# Pressure and the density of TaSO (Cmmm): locating a target value

Exercise: at which pressure does the density of TaSO (Cmmm) reach 8.31 g/cm³, within 0.02 g/cm³? We answer this with calculations using PBE in CP2K. The runs can be done at 0, 2, 4, 6 and 8 GPa. No other settings are possible.

Start with 0 GPa. The calculation returns 8.21 g/cm³. We have a value that is too low. It is known that pressure raises the density. This points to 2 GPa as the next setting. That run gives 8.31 g/cm³. This is within the tolerance, so the search ends.